This search covers 12 crystals of space group P4/mmm and looks for a formation energy of -3.05 eV/atom within 0.10 eV/atom, using WC as implemented in SIESTA for one candidate after another. Before starting, it helps to have the mean nearest-neighbour distance of each candidate at hand. These values come from earlier calculations:

| candidate | mean nearest-neighbour distance (Å) |
|---|---|
| NbPb2SbO6 | 2.2091 |
| AlCu | 2.5577 |
| SrSn2Pb | 3.4503 |
| La2NiSiS6 | 2.4495 |
| YScN2 | 2.3430 |
| Sr2ZrHfO6 | 2.2271 |
| BaSn2PbO6 | 2.2315 |
| RbLaSn2S6 | 2.7165 |
| KSrNb2O6 | 2.1646 |
| ZrHfCd2O6 | 2.2025 |
| Rb2NaSbI6 | 3.1356 |
| Ba2ZrHfO6 | 2.2560 |

Among crystals of space group P4/mmm, a larger mean nearest-neighbour distance mostly goes with a higher formation energy, according to earlier results. This tells us where to look first.

Our first calculation is for AlCu: -0.06 eV/atom. The result is above the target. We move to a smaller mean nearest-neighbour distance and pick KSrNb2O6 (2.1646 Å), which gives -3.01 eV/atom. That is within the tolerance, so this is the crystal we were looking for.